We sought the biaxial strain in the (0001) plane at which the density of Al4CoNi2Ru (R-3m) reaches 6.557 g/cm³ within 0.010 g/cm³, using PET-OMat-S calculations in UPET. Calculations are available only at the following settings: -1.6, -0.8, 0, +0.8 and +1.6 %.

The search started at 0 % with a result of 6.477 g/cm³. Because stretching a crystal usually lowers its density, a value that is too low indicates on which side the target lies. The next run was therefore made at -1.6 % and yielded 6.624 g/cm³. A linear estimate from the last two results places the target near -0.87 %. At the closest available setting, -0.8 %, we obtain 6.551 g/cm³. The tolerance is thus satisfied, and the search terminates after three runs.